Which of 9 crystals of three elements has a band gap of 3.57 eV within 0.10 eV? Band gap is calculated one candidate at a time with PW91 in FLEUR. Crystal structures relaxed with LDA before these calculations. The candidates with their known mean atomic mass:

```
candidate  structure  mean atomic mass (u)
Hf4CN3         Pm-3m                 96.00
LiBr2F        P4/mmm                 46.44
LiNbO3           R3c                 29.57
GaAlN2          P3m1                 31.18
YInAu4         F-43m                165.27
ZrZn6W        P4/mmm                 83.42
HgPbS2           R3m                117.98
GeSnTe2           Cm                111.63
MgZnO2         P-4m2                 30.42
```

The search is guided by earlier results for crystals of three elements: where the mean atomic mass is higher, the band gap is mostly smaller. First candidate: ZrZn6W, 0.00 eV. Since the result falls short, the next pick has a lower mean atomic mass: LiNbO3 at 29.57 u, yielding 3.52 eV. Close enough to 3.57 eV, so this is the crystal sought.